Using PET-OMat-S in UPET 0.3.1, I went through 12 crystals of three elements one at a time to find one with a Debye temperature of 281.0 K, allowing 10.0 K.

Values of volume per atom for all candidates were available from earlier calculations, as follows:

| candidate | volume per atom (Å³) |
|---|---|
| RuWSi (P-62m) | 14.151 |
| HfMn6Ga6 (P6/mmm) | 14.191 |
| ZrFePd (Imma) | 16.258 |
| CoPdSi (half-Heusler) | 13.901 |
| Si4SnC5 (P3m1) | 11.606 |
| Ta2AsP (Pc) | 16.746 |
| Ta3W4Mo (Pm) | 17.170 |
| NiAgSn8 (C222) | 25.106 |
| Zr2CrB2 (P4/mbm) | 13.122 |
| Be6TeSe5 (Cm) | 18.210 |
| Ta5SiB2 (I4/mcm) | 14.124 |
| SiGeSn2 (P3m1) | 28.984 |

For crystals of three elements, a larger volume per atom had mostly gone with a lower Debye temperature in earlier results. I chose candidates with that in mind.

My first pick was Ta5SiB2, with a result of 479.6 K. Since the value was too high, I went for Be6TeSe5, with a larger volume per atom of 18.210 Å³. It came out at 424.1 K. From a linear estimate based on the last two results, the target corresponded to a volume per atom of roughly 28.745 Å³. The closest remaining candidate was SiGeSn2, at 28.984 Å³, which gave 274.0 K. Since that was close enough to 281.0 K, this crystal was the one sought.